Finding the right strain along [010] under uniaxial stress for the mean nearest-neighbour distance of Al3As2P (Imm2)

Our aim was to tune the strain along [010] under uniaxial stress until the mean nearest-neighbour distance of Al3As2P (Imm2) came within 0.0008 Å of 2.3911 Å. All runs were done in the unnamed code with PBEsol. The calculations could be done at -2, -1, 0, +1 and +2 % only.

The run at +2 % comes out at 2.4075 Å. So far the value is too high. We know that stretching a crystal usually moves its atoms apart, so the next step was +1 %, which gave 2.4037 Å.

From a straight line through the last two runs we expect the target at about -2.3 %. The nearest setting is -2 %, giving 2.3908 Å. We stopped here, since this result is within the tolerance. In total the search took three runs.